Finding the share of Ag replaced by Na at which AgCl (rock salt) has the desired mean nearest-neighbour distance

At what share of Ag replaced by Na does the mean nearest-neighbour distance of AgCl (rock salt) reach 2.731 Å, within 0.003 Å? This is determined by calculations with PET-OMAD-S in UPET 0.3.1. The runs are restricted to the settings 0, 25, 50 and 100 %. Intermediate values cannot be computed.

A first run is made at 50 %. It gives 2.740 Å. The value is too high, but a single run does not indicate the direction. A second run at 0 % gives 2.723 Å. Drawing a straight line through the last two results places the target at about 24 %. The run is made at 25 %, the nearest setting, and gives 2.736 Å. The settings 0 % and 25 % are adjacent, and the target, 2.731 Å, falls between their results. Neither lies within the tolerance, so the search ends without a match. The nearest result is that of 25 %, 2.736 Å. Linear interpolation places the target at about 15 %.